Target: a volume per atom of 10.61 Å³ within 0.20 Å³ for CaCO3 (R-3c). Variable: pressure. Calculations: r2SCAN, VASP 6.6.1. Only the settings 0, 5, 10 and 20 GPa are available for calculation.

At 0 GPa, the first run gives 12.34 Å³. It is known that pressure lowers the volume per atom. With the value too high, the search moves to 10 GPa, which gives 11.14 Å³.

Not yet at the target, though moving toward it. Run at 20 GPa: 10.32 Å³. The available settings do not reach 10.61 Å³ within the tolerance. The bracketing neighbours are 10 GPa and 20 GPa, and the closer of the two is 20 GPa, with 10.32 Å³. Joining the two results by a straight line, the target corresponds to about 16.5 GPa.